This search goes through 10 crystals of space group Cmcm to find one with a formation energy of −1.379 eV/atom, within 0.070 eV/atom. The formation energy is calculated for one candidate at a time, using PBE in Quantum ESPRESSO 7.5. The table below gives the mean atomic mass of each candidate, which is known beforehand.

| candidate | mean atomic mass (u) |
|---|---|
| AgAu2 | 167.3 |
| CaSi | 34.1 |
| ZrSnH3 | 42.6 |
| SrRuO3 | 47.3 |
| CrBiO4 | 54.2 |
| RhRu3 | 101.5 |
| Zr3AlN | 62.9 |
| SrPbO3 | 68.6 |
| NaHf2CuSe5 | 93.2 |
| VCrO4 | 27.8 |

The choice is guided by a trend seen in earlier results for crystals of space group Cmcm: the ones with a higher mean atomic mass mostly have a higher formation energy. We start with RhRu3, which gives 0.007 eV/atom. To bring the value down, we choose a crystal with a lower mean atomic mass, namely VCrO4 (27.8 u). The result is −2.202 eV/atom. Drawing a straight line through the last two points, the target should be near a mean atomic mass of 55.3 u. We take CrBiO4 (54.2 u), the nearest one left, and get −1.338 eV/atom. This crystal meets the target of −1.379 eV/atom within the tolerance, and the search ends.